For Mg3CdO4 (Pm-3m), we need the biaxial strain in the (110) plane at which its density comes to 4.795 g/cm³ within 0.010 g/cm³. We find it with PBEsol runs in Quantum ESPRESSO. Any run has to use one of -1, 0, +1 and +2 %.

At 0 %, the first result is 4.867 g/cm³. So far the result is too high. Given that stretching a crystal usually lowers its density, +1 % is the natural next step, and it gives 4.802 g/cm³. Since this falls within the tolerance, no further run is needed.